Let's find the share of Sr replaced by Ba at which the Poisson's ratio of Sr2BrN (R-3m) hits 0.247, within 0.003. We use UPET with PET-OMAD-S for each run. The settings we can run are 0, 25, 50, 75 and 100 %, and those are the only ones available to us.

We begin at 25 %, which gives 0.257. The value is above the target, and one point doesn't show us the direction. A second run at 50 % gives 0.280.

The last step took us further from the target, so we switch sides and run at 0 %. The result is 0.248. This result is close enough to the target of 0.247, which ends the search.